For La2Cu2SnPb (P-6m2), which biaxial strain in the (0001) plane gives a volume per atom of 24.617 Å³, within 0.030 Å³? I find out by running PBEsol calculations in SIESTA. For this exercise, runs are possible at -1.6, -0.8, 0, +0.8 and +1.6 % only.

Starting at 0 %, I obtain 24.445 Å³.

The current result is too low. I use the fact that stretching a crystal usually gives it more volume to choose the side, and run +1.6 %. The result is 24.766 Å³.

According to a linear estimate from the last two runs, about +0.86 % should hit the target. The nearest available choice is +0.8 %. It yields 24.613 Å³.

This meets the target of 24.617 Å³ within the tolerance, and the search stops.